Setting the minimum direct gap of CaPb3I8 (single layer) through adjustment of the biaxial strain in its plane

The aim is to find the biaxial strain in its plane at which the minimum direct gap of CaPb3I8 (single layer) reaches 3.108 eV, to within 0.004 eV. This is answered with PBE calculations in the unnamed code. Runs may be carried out at 0, +0.75, +1.5 and +3 %, and at no other settings.

Run one is made at +3 % and gives 3.025 eV. Next is +0.75 %, which gives 3.086 eV. It was chosen because the first run, at an extreme of the range, gave a value below the target, so only one side of the range was left to search. On a linear estimate from the two most recent runs, the target lies near -0.06 %. A run at 0 %, the nearest available setting, gives 3.108 eV. That lies within tolerance of the target of 3.108 eV, and the search stops after three runs.